For Fe3Ni8Pt (Pmmm), the task is to tune the biaxial strain in the (001) plane until the volume per atom is 11.28 Å³ to within 0.03 Å³. The calculations were done with PBEsol in VASP 6.6.1. Runs are limited to -3, -1.5, 0, +1.5 and +3 %, and no other settings are available.

Starting at -3 %, the result is 10.75 Å³. As the value is too low and stretching a crystal usually gives it more volume, the search shifts to -1.5 %. That run gave 10.91 Å³. A straight-line fit to the last two runs points to about +2.0 %. The nearest setting is +1.5 %, with a result of 11.18 Å³. A straight line through the last two runs hits the target at about +2.6 %. The nearest setting available is +3 %, which gives 11.30 Å³. That's within the tolerance, so the search is done.

The table below gathers every run from the steps above, in chronological order.

```json
[
  {"strain (%)": -3, "volume per atom (Å³)": 10.75},
  {"strain (%)": -1.5, "volume per atom (Å³)": 10.91},
  {"strain (%)": 1.5, "volume per atom (Å³)": 11.18},
  {"strain (%)": 3, "volume per atom (Å³)": 11.30}
]
```